Calculations with PET-MAD-S 1.6, run in UPET 0.3.1, are used to find the pressure that gives CaS (rock salt) a density of 2.60 g/cm³ within 0.01 g/cm³. Runs may be made at 0, 0.5, 1, 1.5 and 2 GPa. No other settings are possible.

The search begins at 0 GPa, with a result of 2.58 g/cm³. As pressure raises the density, and the present result is too low, the setting 1 GPa lies on the appropriate side. Its run gives 2.62 g/cm³. A linear estimate through the two latest runs gives about 0.50 GPa. The run at the nearest setting, 0.5 GPa, yields 2.60 g/cm³. Since this is within the tolerance, the search is closed, having taken three runs in total.

For reference, the runs are collected in the following table in the order carried out.

```
pressure (GPa)	density (g/cm³)
0	2.58
1	2.62
0.5	2.60
```